This search looks for the share of Al replaced by In that gives AlN (rock salt) a density of 7.6 g/cm³, within 0.2 g/cm³. All runs use PBE in VASP. The choice is limited to 0, 25, 50, 75 and 100 %. Runs at other settings are not possible.

Starting point: 50 %. Result: 6.4 g/cm³. This is too low. One run does not show which way to go, so a second run is made at 75 %. It gives 7.3 g/cm³.

Right direction, too short a step. Next: 100 %. Result: 8.2 g/cm³. The target of 7.6 g/cm³ is not met by any setting. It lies between the results for 75 % and 100 %. Both miss the tolerance. 75 % gives the closest value, 7.3 g/cm³. Interpolation suggests about 83 %.

Here are the runs, in the order in which they were done.

| share replaced (%) | density (g/cm³) |
|---|---|
| 50 | 6.4 |
| 75 | 7.3 |
| 100 | 8.2 |